Search among films with (110) faces for a chosen surface energy

We searched 11 films with (110) faces for one with a surface energy of 0.6 J/m², to within 0.1 J/m². Candidates were calculated one after the other with r2SCAN in VASP. Earlier calculations give the mean nearest-neighbour distance of every candidate. These values are collected in the table below.

```json
[
  {"candidate": "CuPt2W(110)", "crystal structure": "P4/mmm", "film": "7.8 Å", "mean nearest-neighbour distance (Å)": 2.6544},
  {"candidate": "AlAs(110)", "crystal structure": "zinc blende", "film": "14.1 Å", "mean nearest-neighbour distance (Å)": 2.4397},
  {"candidate": "TlI(110)", "crystal structure": "CsCl type", "film": "8.9 Å", "mean nearest-neighbour distance (Å)": 3.5996},
  {"candidate": "CaB6(110)", "crystal structure": "Pm-3m", "film": "11.7 Å", "mean nearest-neighbour distance (Å)": 1.8541},
  {"candidate": "AlP(110)", "crystal structure": "zinc blende", "film": "3.9 Å", "mean nearest-neighbour distance (Å)": 2.2784},
  {"candidate": "Ca2AuBi(110)", "crystal structure": "Heusler", "film": "7.9 Å", "mean nearest-neighbour distance (Å)": 3.1674},
  {"candidate": "HfSnS4(110)", "crystal structure": "Imma", "film": "10.3 Å", "mean nearest-neighbour distance (Å)": 2.4471},
  {"candidate": "HfO2(110)", "crystal structure": "I4_1/amd", "film": "7.0 Å", "mean nearest-neighbour distance (Å)": 1.9776},
  {"candidate": "Cs2IBr(110)", "crystal structure": "P4/mmm", "film": "9.3 Å", "mean nearest-neighbour distance (Å)": 3.7697},
  {"candidate": "CdGeAs2(110)", "crystal structure": "I-42d", "film": "8.4 Å", "mean nearest-neighbour distance (Å)": 2.4619},
  {"candidate": "TiAlCoCu(110)", "crystal structure": "Pmm2", "film": "8.7 Å", "mean nearest-neighbour distance (Å)": 2.4026}
]
```

In earlier results for films with (110) faces, the mean nearest-neighbour distance and the surface energy mostly move in opposite directions, so that a larger mean nearest-neighbour distance goes with a lower surface energy. We use this to pick candidates.

We started with TlI(110), which gives 0.1 J/m².

Too low a value calls for a smaller mean nearest-neighbour distance. The next candidate is Ca2AuBi(110), at 3.1674 Å, and it gives 0.6 J/m².

The search is complete: this is the crystal being looked for.